Goal: a volume per atom of 23.52 Å³ (tolerance 0.30 Å³) for AlP (zinc blende), by adjusting the share of Al replaced by In. Method: PET-OMat-S in UPET 0.3.1. Calculations can be carried out at 0, 25, 50, 75 and 100 % and at no other setting.

I began with a run at 75 %, which gave 24.86 Å³. With the value too high and only one run done, I chose 100 % as a probe. It gave 26.45 Å³. A straight line through the last two runs reaches the target at about 54 %. The nearest available setting is 50 %, which gave 23.43 Å³. The result lies within the tolerance of the target, so no further runs are needed.